### Finding the pressure that gives GaIn2SeS3 (P3m1) the wanted density

At what pressure does the density of GaIn2SeS3 (P3m1) come to 5.02 g/cm³ (within 0.03 g/cm³)? To find out, we ran PBE+D3(BJ) calculations in VASP 6.6.1. Runs can only be done at the following settings: 0, 1.5, 3, 4.5 and 6 GPa.

The first run, at 0 GPa, gives 4.57 g/cm³.

Given that pressure raises the density, and with the last value too low, the search moves on to 3 GPa. That run gives 4.89 g/cm³.

From a straight line through the last two points, the target should be at roughly 4.2 GPa. At 4.5 GPa, the nearest setting, we get 5.01 g/cm³.

This is close enough to the target of 5.02 g/cm³, which ends the search after three runs.

All runs mentioned so far are listed below in the order they were carried out.

```
pressure (GPa)	density (g/cm³)
0	4.57
3	4.89
4.5	5.01
```